We want to know at which biaxial strain in the (0001) plane the mean nearest-neighbour distance of ZrHfTeSe3 (P3m1) reaches 2.7073 Å, within 0.0006 Å. We answer this with r2SCAN+D3(BJ) calculations in VASP 6.6.1. Runs are available at -0.5, 0, +0.5 and +1 % and at no other settings.

We begin at 0 % and obtain 2.7112 Å.
The value obtained so far is too high. Since stretching a crystal usually moves its atoms apart, the next run uses -0.5 %, which gives 2.7072 Å.
That is within the tolerance, and the search stops here, after two runs in total.
By interpolation, the setting for exactly 2.7073 Å lies at about -0.487 %.